Which of these 11 crystals of space group I-4m2 has an elastic constant C13 of 36.0 GPa, within 4.0 GPa? We calculate the elastic constant C13 one candidate at a time with PBEsol in VASP. Earlier calculations give the formation energy of each candidate. The table below lists them.

| candidate | formation energy (eV/atom) |
|---|---|
| Ga3In2SbAs4 | -0.1916 |
| YFeNiSi2 | -0.8408 |
| ZrPtRuSi2 | -0.9172 |
| AlGa2Sb3 | -0.1150 |
| CaZn2O3 | -1.9053 |
| TiBN2Cl | -0.9311 |
| Zn2CdSe3 | -0.6183 |
| Ga2CuSbS2 | -0.3329 |
| ZrNiRuSi2 | -0.8410 |
| TiPtRuSi2 | -0.6702 |
| Al2GaP2N | -0.6077 |

For crystals of space group I-4m2, earlier results point to a pattern: when the formation energy is higher, the elastic constant C13 is mostly lower. We choose candidates with that in mind.

1. The first candidate is Ga3In2SbAs4, and its elastic constant C13 comes out as 44.7 GPa.
2. Since that is too high, we choose AlGa2Sb3, with a higher formation energy of -0.1150 eV/atom, and obtain 38.4 GPa.

So this crystal is the one we were looking for.